Among 12 crystals that contain sulfur, we look for a formation energy of -0.11 eV/atom, within 0.02 eV/atom. Calculations with PBE+D3(BJ) in Quantum ESPRESSO test the candidates one after another.

The mean atomic mass of each candidate is already known:

<table>
<tr><th>candidate</th><th>mean atomic mass (u)</th></tr>
<tr><td>Ga2SeS2 (P-3m1)</td><td>57</td></tr>
<tr><td>SiS2 (Ibam)</td><td>31</td></tr>
<tr><td>AuHg3S2 (Pmma)</td><td>144</td></tr>
<tr><td>AlPS4 (I222)</td><td>31</td></tr>
<tr><td>In4Te3S3 (R3m)</td><td>94</td></tr>
<tr><td>ZnIn2S4 (R3m)</td><td>60</td></tr>
<tr><td>Sn3Se4S2 (R3)</td><td>82</td></tr>
<tr><td>SiSn3S8 (C2/m)</td><td>53</td></tr>
<tr><td>In8TeSe6S (R3m)</td><td>97</td></tr>
<tr><td>BiSb3Te4S2 (R3m)</td><td>115</td></tr>
<tr><td>GaInS2 (P-3m1)</td><td>62</td></tr>
<tr><td>In2SeS (P-3m1)</td><td>85</td></tr>
</table>

The choice is guided by earlier results. In crystals that contain sulfur, a higher mean atomic mass mostly comes with a higher formation energy.

The first candidate is SiSn3S8. Its formation energy comes out at -0.56 eV/atom. That is too low. So a crystal with a higher mean atomic mass comes next: BiSb3Te4S2, whose mean atomic mass is 115 u. It gives -0.19 eV/atom. This falls short. A higher mean atomic mass should help, so AuHg3S2 is tried. Its mean atomic mass is 144 u, its result 0.00 eV/atom. The search ends here without a match. From the results so far and the rule behind the search, the wanted crystal should have a mean atomic mass between 115 u and 144 u. None of the untried candidates falls in that range. The closest result came from BiSb3Te4S2, at -0.19 eV/atom.